**The volume per atom of Ti3Al8Mo (Amm2) as a function of strain along [100] under uniaxial stress**

We seek the strain along [100] under uniaxial stress that brings the volume per atom of Ti3Al8Mo (Amm2) to 15.369 Å³. The tolerance is 0.010 Å³. Calculations use r2SCAN in VASP 6.6.1. Calculations are available only at -1.5, -0.75, 0, +0.75 and +1.5 %.

A first run at 0 % yields 15.468 Å³.

So far the value is too high. The next setting is -1.5 %, chosen because stretching a crystal usually gives it more volume. It gives 15.365 Å³.

This value is close enough to 15.369 Å³. The search is complete after two runs.